Using PBE in SIESTA, I look for the thickness of a film with (10-10) faces at which the ionisation energy of AlP (wurtzite) equals 5.518 eV, within 0.005 eV. Runs are available at 6.7, 10.1, 13.5 and 16.8 Å and at no other setting.

I begin with 6.7 Å, which yields 5.586 eV.

Because the first setting was already the last one available in its direction, a value that is too high leaves me with one side to search. I pick 13.5 Å and obtain 5.500 eV.

With the target between the results at 6.7 Å and 13.5 Å, I go to 10.1 Å next and obtain 5.521 eV.

The result lies within the tolerance, so I am done after three runs.